The question is which biaxial strain in the (0001) plane gives La2LuAlO6 (R-3) a volume per atom of 12.578 Å³, to within 0.020 Å³. I answered it with PBE calculations in VASP 6.6.1. Runs are only available at -2.25, -1.5, -0.75 and 0 %.

I started at -0.75 % and got 12.784 Å³. Stretching a crystal usually gives it more volume. With the current value too high, that points to -1.5 %, and the run there gives 12.674 Å³.

A straight line through the last two runs reaches the target at about -2.15 %. The nearest available setting is -2.25 %, which gives 12.574 Å³. This is within the tolerance, and the search is done.